### Which of the crystals of space group P1 that contain phosphorus has the effective hole mass we want

Among 12 crystals of space group P1 that contain phosphorus, I searched for one with an effective hole mass of 0.139 mₑ, within 0.007 mₑ. The calculations used r2SCAN in the unnamed plane-wave code, one candidate per run. I looked up the band gap for each candidate in earlier calculations. The table below lists them.

| candidate | band gap (eV) |
|---|---|
| AlGa4Sb3AsP | 0.8 |
| Al5Ga2InAs2P6 | 1.8 |
| Al2Ga3InP6 | 1.9 |
| Al3Ga3As4P2 | 1.8 |
| Cd2SiGeAs3P | 0.9 |
| AlGaIn4As4P2 | 0.8 |
| Al5InSbAs3P2 | 1.7 |
| AlGa3InBP6 | 1.5 |
| Al2GaIn3P6 | 1.9 |
| Al2In4SbAs3P2 | 0.8 |
| Al3Ga2In3As2P6 | 1.5 |
| AlGa10InAs2P10 | 0.8 |

For crystals of space group P1 that contain phosphorus, earlier results link the two properties. Those with a larger band gap mostly have a larger effective hole mass. I picked candidates on that basis. The search began with AlGa3InBP6. That gives 0.274 mₑ. That is too high. So the next candidate has a smaller band gap: AlGaIn4As4P2, at 0.8 eV. It gives 0.135 mₑ. That settles it, after two runs in total.